Among 16 films that contain aluminium, we want one whose electron affinity comes to 3.58 eV, within 0.08 eV. Calculations run one candidate at a time with RPBE in VASP. All calculations start from structures relaxed with PBEsol. We already have the band gap for all candidates from earlier calculations. Here they are:

```
candidate         crystal structure    film  band gap (eV)
Al4SiO8(001)                   C2/m   7.4 Å          2.530
AlIn2P2N(11-20)                P3m1   5.8 Å          0.719
AlGaBi2(11-20)                 P3m1   4.5 Å          1.159
Al2InAsP2(11-20)               P3m1   4.0 Å          2.030
AlBSbAs(11-20)                  R3m   7.7 Å          0.597
Al3Ga2Sb5(100)                   C2  19.4 Å          0.559
InAlN2(010)                  Pmc2_1  17.3 Å          1.069
AlCuO2(11-20)              P6_3/mmc   7.1 Å          1.577
ScAlO3(11-20)                   R3c   5.1 Å          3.748
ScAlGaN3(010)                  Imm2   4.3 Å          1.953
TaAlO4(010)                    C2/c   5.0 Å          3.231
Al5As2P3(100)                  Imm2   7.9 Å          1.349
AlAs(110)               zinc blende  10.0 Å          0.789
Al2AsP(11-20)                   R3m   9.9 Å          0.879
AlSb(110)               zinc blende   8.7 Å          0.723
AlN(10-10)                 wurtzite   5.4 Å          2.597
```

Past results for films that contain aluminium point the way: a larger band gap has mostly come with a smaller electron affinity, and the choice follows from that.

We start with Al5As2P3(100), which gives an electron affinity of 4.19 eV. The result is too high, so the next band gap should be larger. Al2InAsP2(11-20) has 2.030 eV. It gives 3.58 eV. So this is the one, and no further candidates need checking.